In this exercise we ask at which share of Ti replaced by Hf the density of TiSiO4 (P2) reaches 4.292 g/cm³, within 0.100 g/cm³. We answer the question with PBEsol calculations in VASP 6.6.1. The calculations in this exercise can only be run at the following settings: 0, 33.3, 66.7 and 100 %.

At 0 %, where we start, the calculation gives 2.430 g/cm³. Run one took an extreme setting and fell short. Settings on one side are all that is left. Trying 66.7 % gives 4.021 g/cm³. The direction was right, the distance too small. Going on to 100 %, we get 4.549 g/cm³. At this point the search stops without success: the settings 66.7 % and 100 % are adjacent, their results bracket the target of 4.292 g/cm³, and both lie outside the tolerance. The nearest result belongs to 100 % and is 4.549 g/cm³. A straight line through the two points crosses the target near 84 %.

The runs discussed so far are summarised below, in the sequence in which they were performed.

| share replaced (%) | density (g/cm³) |
|---|---|
| 0 | 2.430 |
| 66.7 | 4.021 |
| 100 | 4.549 |